**Density of MgCoO2 (R-3m) as a function of pressure**

For MgCoO2 (R-3m), we look for the pressure at which the density equals 5.013 g/cm³ within a tolerance of 0.010 g/cm³. The answer is found by running rigid-ion Morse calculations in LAMMPS at several settings. Runs can be carried out at 0, 2, 4, 6 and 8 GPa and at no other settings.

Starting at 4 GPa, the value obtained is 5.133 g/cm³. The value so far was too high, and since pressure raises the density, the search moved to 2 GPa, which gave 5.075 g/cm³.

According to a linear estimate based on the last two runs, the target is reached at about -0.1 GPa. The nearest available setting is 0 GPa, where the result is 5.016 g/cm³. This meets the target of 5.013 g/cm³ within the tolerance, and the search stopped after three runs in total.